This entry searches 10 crystals of two elements for one whose density is 6.75 g/cm³ to within 0.20 g/cm³. Candidates are calculated one after another with PET-MAD-S 1.6, using UPET 0.3.1. Already known for all of them, the mean atomic mass is shown in the following table.

| candidate | structure | mean atomic mass (u) |
|---|---|---|
| TaMo3 | Fm-3m | 117.20 |
| Cd2C | antifluorite | 78.94 |
| InAs | NiAs type | 94.87 |
| ZnSe | P6_3/mmc | 72.18 |
| AlCu | NiAs type | 45.26 |
| V4Zn5 | I4/mmm | 58.96 |
| ZnP2 | P2_1/c | 42.44 |
| Cs3Bi | P6_3/mmc | 151.93 |
| Li3Sb | P6_3/mmc | 35.65 |
| TlF | rock salt | 111.69 |

Earlier results for crystals of two elements point to a tendency for the density to be higher when the mean atomic mass is higher, and the search makes use of this.

First to be calculated is Li3Sb, which comes out at 3.02 g/cm³. That is too low, so a crystal with a higher mean atomic mass is chosen next: InAs, whose mean atomic mass is 94.87 u. It gives 6.76 g/cm³. This meets the target of 6.75 g/cm³ within the tolerance, so this crystal is the match, after two runs.